Which pressure gives NaInSe2 (R-3m) a bulk modulus of 47 GPa, within 1 GPa? Runs with PBEsol in Quantum ESPRESSO settle the question. Calculations are available only at the following settings: 0, 1, 2 and 4 GPa.

At 0 GPa, the first run yields 42 GPa. Since the first run sat at the edge of the available settings and fell short, the next run uses 1 GPa from the remaining side. The result is 47 GPa. The result meets the target of 47 GPa within the tolerance, so no further run is needed. The search took two runs.